To find the share of C replaced by Ge at which Sn3C5 (P-43m) attains a lattice parameter a of 5.6563 Å, within 0.0600 Å, we performed a series of LDA calculations with CP2K 2026.2. Since runs are possible only at 0, 60, 80 and 100 %, the answer is restricted to these values.

We began at 0 %, where the calculation yields 4.6203 Å. With the first run at the edge of the range giving too low a value, the search could continue in one direction only, and the run at 80 % then gave 5.6526 Å. This value lies within the tolerance, so the search was complete after two runs.